Runs with PBE+D3 in VASP are used to locate the share of Ga replaced by In at which the band gap of AlGa5Se6 (single layer) equals 1.63 eV, within 0.02 eV. All structures had been relaxed with PBE prior to the calculations. The calculations can be done at 0, 20, 60, 80 and 100 % and at no other settings.

Initial setting 0 %. Result: 1.90 eV. The starting setting was the end of the available range, and its value was too high. The search can move in one direction only. Next: 20 %, giving 1.77 eV. Straight-line estimate: 42 %. Next run at the nearest available setting, 60 %. Result 1.71 eV. Not yet far enough. Continuing in the same direction to 80 % gives 1.64 eV. That meets the target 1.63 eV within tolerance. Search stopped after four runs.